## Selecting one of the crystals of space group Cmcm by its Young's modulus

Which of 10 crystals of space group Cmcm has a Young's modulus of 65 GPa, within 4 GPa? To answer this, I calculated the Young's modulus of one candidate after another with PET-OMat-S+D3(BJ) in UPET. From earlier calculations, I have the following values of volume per atom for the candidates.

| candidate | volume per atom (Å³) |
|---|---|
| SrBiClO2 | 20.02 |
| SrBiBrO2 | 21.01 |
| CrSbO4 | 12.50 |
| BaSe3 | 33.04 |
| CrAsO4 | 11.46 |
| SrBiIO2 | 22.75 |
| YScInN3 | 12.83 |
| NbCrO4 | 12.88 |
| WMo3S8 | 17.54 |
| MgVO3 | 14.25 |

Among crystals of space group Cmcm, a larger volume per atom has mostly gone with a lower Young's modulus in earlier results, and I chose candidates accordingly. For the first candidate, WMo3S8, the calculation gives 92 GPa. The value is above the target. Moving to a larger volume per atom, I calculated SrBiBrO2, whose volume per atom is 21.01 Å³, and found 73 GPa. From a linear estimate based on the last two results, the target corresponds to a volume per atom near 22.47 Å³. The closest remaining candidate is SrBiIO2, with 22.75 Å³. Its result is 63 GPa. With this result, the crystal meets the target value 65 GPa, and no further candidates were needed.